Target: a density of 3.567 g/cm³, within 0.080 g/cm³. Candidates: 10 crystals of space group Ibam. I calculate them one by one with PET-OMat-S+D3(BJ), in UPET.

I already have the mean atomic mass for each candidate. It is listed here:

| candidate | mean atomic mass (u) |
|---|---|
| Na2CaSe2 | 48.8 |
| BeBr2 | 56.3 |
| Na3AlP2 | 26.3 |
| Na2MgSe2 | 45.6 |
| Na2CdSe2 | 63.3 |
| Cs2MnS2 | 77.0 |
| SiS2 | 30.7 |
| SiSe2 | 62.0 |
| BeCl2 | 26.6 |
| Na2ZnSe2 | 53.9 |

Previous results for crystals of space group Ibam link mean atomic mass and density. Those with a higher mean atomic mass mostly have a higher density, and I choose on that basis. Starting with Cs2MnS2: 3.955 g/cm³. The result is above the target, so the next pick has a lower mean atomic mass. That is SiSe2, with 62.0 u, and it gives 3.804 g/cm³. That is above the target. Next is BeBr2, with a lower mean atomic mass of 56.3 u. Result: 3.548 g/cm³. This crystal fits, which ends the search.